# Which of the point defects in crystals that contain selenium has the wanted change in volume per atom

Calculations with PBE+D3(BJ) in VASP 6.6.1 are used to search 9 point defects in crystals that contain selenium. The target is a change in volume per atom of −1.45 %, with a tolerance of 0.10 %. One candidate is calculated at a time.

For each candidate, the distance to the site's neighbours has already been calculated. We collect these values here.

| candidate | crystal structure | defect | mean distance to neighbours (Å) |
|---|---|---|---|
| WMoSe3S | P3m1 | In-doped, cell of 24 atoms | 2.63 |
| HfSeS | P-3m1 | Bi-doped, cell of 36 atoms | 2.86 |
| Se | P3_221 | 5.56% Sb | 2.66 |
| MoSeS | P3m1 | 8.33% V | 2.36 |
| Hf4TeSe6S | Pm | Cl-doped, cell of 24 atoms | 2.67 |
| NbMoSe4 | P-6m2 | Ta-doped, cell of 24 atoms | 2.57 |
| PdPtSe4 | P2/m | P-doped, cell of 24 atoms | 2.46 |
| Ta2TeSe3 | P3m1 | Bi-doped, cell of 36 atoms | 2.93 |
| Hf3Se2S4 | P-3m1 | 25% As | 2.79 |

Among point defects in crystals that contain selenium, a larger distance to the site's neighbours mostly goes with a larger change in volume per atom. We use this to guide the search. First, Se with 5.56% Sb is calculated. Its change in volume per atom is 0.34 %. The result lies above the target. We therefore turn to a crystal with a smaller distance to the site's neighbours: P-doped PdPtSe4, at 2.46 Å. Its value is −1.46 %. This crystal meets the requirement, and the search ends.